At which strain along [111] under uniaxial stress does the density of InN (zinc blende) come to 6.65 g/cm³, within 0.01 g/cm³? Calculations with PBE in GPAW 26.7.0 are used to answer this. Calculations are available only at the following settings: -2, -1, 0, +1 and +2 %.

The search begins at +2 %, which gives 6.62 g/cm³. Because stretching a crystal usually lowers its density, a value that is too low points the search towards +1 %, where the result is 6.65 g/cm³. That is close enough to 6.65 g/cm³, and no further runs are made. In total two runs were needed.